## Search among crystals of the CdI2 type for a specified minimum optical phonon frequency

Among 14 crystals of the CdI2 type, a crystal with a minimum optical phonon frequency of 422.4 cm⁻¹ ± 10.0 cm⁻¹ is sought. Candidates are calculated one after another using SIESTA at the LDA level.

The table below lists the volume per atom of the candidates, as determined in earlier calculations.

| candidate | volume per atom (Å³) |
|---|---|
| VS2 | 15.448 |
| Ta2N | 12.929 |
| TiSe2 | 20.349 |
| Co2Ir | 11.552 |
| SiS2 | 17.512 |
| SiO2 | 9.010 |
| NbSe2 | 20.640 |
| NbS2 | 17.662 |
| Nb2N | 13.256 |
| NaGe2 | 22.432 |
| TaS2 | 17.601 |
| NbTe2 | 25.415 |
| MgI2 | 32.598 |
| GeO2 | 10.563 |

Among crystals of the CdI2 type, a larger volume per atom has mostly been found together with a lower minimum optical phonon frequency in earlier results, and the search is guided accordingly. Starting with TiSe2, a value of 143.2 cm⁻¹ was obtained. Being below the target, the result points to a smaller volume per atom. For SiO2 (volume per atom 9.010 Å³), the calculation gave 565.8 cm⁻¹. A straight line through the last two results put the target at a volume per atom of about 12.858 Å³. Of the remaining candidates, Ta2N came nearest (12.929 Å³) and gave 107.6 cm⁻¹. A linear estimate from the last two points places the target near a volume per atom of 10.237 Å³. The closest remaining candidate is GeO2, at 10.563 Å³, which yielded 417.4 cm⁻¹. This crystal reproduces 422.4 cm⁻¹ within the tolerance and is therefore the one that was looked for.